Which of 14 crystals of four elements has a transverse speed of sound of 2.205 km/s, within 0.080 km/s? To find out, the transverse speed of sound is calculated for one candidate at a time with PBEsol in Quantum ESPRESSO 7.5.

The mean nearest-neighbour distance of every candidate is already known from earlier calculations, as the following table shows.

| candidate | structure | mean nearest-neighbour distance (Å) |
|---|---|---|
| CaLi2GeO4 | I-42m | 1.89 |
| AlIn2AsP2 | I-4m2 | 2.48 |
| BaSrTiO4 | I4mm | 2.15 |
| Sc4Ni3PdSb4 | P-43m | 2.63 |
| ZnAlAsS | R3m | 2.35 |
| MgZnAl4Te8 | F-43m | 2.72 |
| Sr2SiCN4 | C2/m | 1.70 |
| ZrSiGe4N8 | R3m | 1.93 |
| LiMgPdSn | F-43m | 2.78 |
| BaGaSnH | P3m1 | 2.20 |
| ScGaCu2O4 | R-3m | 1.88 |
| CsPbBrCl2 | P4/mmm | 3.07 |
| CsRbSnF6 | P3m1 | 2.22 |
| ZnCdHgTe3 | P3m1 | 2.73 |

Since earlier results for crystals of four elements show that a larger mean nearest-neighbour distance mostly goes with a lower transverse speed of sound, the mean nearest-neighbour distance of each candidate serves as a guide in choosing which one to try.

The search begins with ZnAlAsS, which yields 3.064 km/s. That result is too high, so a crystal with a larger mean nearest-neighbour distance comes next: LiMgPdSn, whose mean nearest-neighbour distance is 2.78 Å. It gives 2.547 km/s. The linear estimate based on the two most recent results is a mean nearest-neighbour distance of about 3.06 Å. CsPbBrCl2 comes closest among the remaining crystals, at 3.07 Å, and gives 1.478 km/s. The results gathered so far, read alongside the rule that steered the search, point to a mean nearest-neighbour distance somewhere between 2.78 Å and 3.07 Å for the crystal we are looking for. None of the remaining candidates lies in that range, so the search stops here. Of all the crystals computed, LiMgPdSn came nearest, at 2.547 km/s.